## Finding a target volume per atom among crystals that contain selenium

Using MS2 in GPAW 26.7.0, I compute the volume per atom of one candidate after another among 11 crystals that contain selenium until one is at 24.0 Å³ to within 0.4 Å³.

For each candidate I already have the mean atomic mass:

| candidate | structure | mean atomic mass (u) |
|---|---|---|
| Ga4SeC2S | I-4 | 52 |
| Pb3TeSeS | P3m1 | 143 |
| InCuSe2 | P-4m2 | 84 |
| MgCd2SeS2 | P3m1 | 65 |
| GeSe | rock salt | 76 |
| Pb2SeS | P4/mmm | 131 |
| Rb2Se | antifluorite | 83 |
| MgSe | wurtzite | 52 |
| PbSe | rock salt | 143 |
| ZrHfSe4 | I-4m2 | 98 |
| Hg3Te2Se | P3m1 | 156 |

Previous results for crystals that contain selenium link a higher mean atomic mass with a larger volume per atom in most cases, and I choose the next candidate with that in mind. Starting with Pb2SeS, I get a volume per atom of 27.5 Å³. Above target. Next candidate: ZrHfSe4, mean atomic mass 98 u, which is lower. It gives 26.4 Å³. Too high. I moved to InCuSe2, whose mean atomic mass is lower (84 u), and got 24.3 Å³. This is within tolerance, so the search ends here after three runs.